# Choosing the pressure for a set effective hole mass in SiGeO4 (P6_3)

This search looks for the pressure that gives SiGeO4 (P6_3) an effective hole mass of 2.108 mₑ ± 0.010 mₑ. The runs are made with PBE in Quantum ESPRESSO. Runs are possible only at 0, 3, 6, 9 and 12 GPa.

The search begins at 0 GPa, which gives 2.183 mₑ. At the extreme setting of the first run, the value is too high. This leaves settings on one side only. The search moves to 3 GPa. It gives 2.115 mₑ. This is within the tolerance of the target. The search ends with two runs in total.